Which of 17 crystals that contain copper has a density of 5.5 g/cm³, within 0.3 g/cm³? Candidates are calculated one at a time with PET-MAD-S 1.6 in UPET.

Below, each candidate with its mean atomic mass, which is known beforehand.

```
candidate     structure  mean atomic mass (u)
VCu3Se4           I-43m                  69.7
Zn3CuSiSn3P8         C2                  55.7
Cu2HgGeTe4         Aem2                 113.8
In2CuSn          P2_1/m                 103.0
CuAuSnBi           P3m1                 147.1
Cu2Ir         CdI2 type                 106.4
NiCu2Sn            Pmmn                  76.1
TaAl6Cu          P4/mmm                  50.8
Cu3AuSn4          P-3m1                 107.8
CuAuSn8            C222                 121.0
BaCuTe2          P4/nmm                 114.0
Cu6SeS5            P3m1                  51.7
CuAuSn2            Pnnm                 124.5
InCu2Au           F-43m                 109.7
TlCuO2         P6_3/mmc                  75.0
CuO            P6_3/mmc                  39.8
GaInCu2S4           I-4                  55.0
```

Among crystals that contain copper, a higher mean atomic mass has mostly gone with a higher density in earlier results, so the choice is made with that in mind.

1. For Cu2HgGeTe4, the first candidate, the calculated density is 6.5 g/cm³.
2. The result lies above the target, so the search moves to a lower mean atomic mass. In2CuSn, at 103.0 u, gives 7.7 g/cm³.
3. The result for In2CuSn moved away from the target, against the rule of thumb, so mean atomic mass is not all that counts. The search goes on. With the value too high, NiCu2Sn comes next for its lower mean atomic mass of 76.1 u, and it gives 9.4 g/cm³.
4. This goes the wrong way, with NiCu2Sn further from the target than the previous candidate. More than mean atomic mass matters here, and the search carries on. With the value too high, CuO comes next for its lower mean atomic mass of 39.8 u, and it gives 5.4 g/cm³.

Close enough to 5.5 g/cm³. This crystal is the one, found after four runs.